**Determination of the pressure at which CoPt2RuSi4 (Pm) attains a target volume per atom**

Calculations with MACE-MPA-0 in MACE were used to find the pressure that brings the volume per atom of CoPt2RuSi4 (Pm) to 14.02 Å³ within 0.02 Å³. The computed settings are restricted to 0, 1.5, 3, 4.5 and 6 GPa.

The search starts at 0 GPa, with a result of 14.12 Å³. The value obtained so far is too high, and pressure lowers the volume per atom. The search therefore moved to 3 GPa, where the result is 13.91 Å³.

The last two results, connected by a straight line, meet the target at about 1.4 GPa. At 1.5 GPa, the closest available setting, the result is 14.01 Å³. This is within the tolerance, and the search ends after three runs.

The runs are collected below in the order in which they were made.

```
pressure (GPa)  volume per atom (Å³)
0                              14.12
3                              13.91
1.5                            14.01
```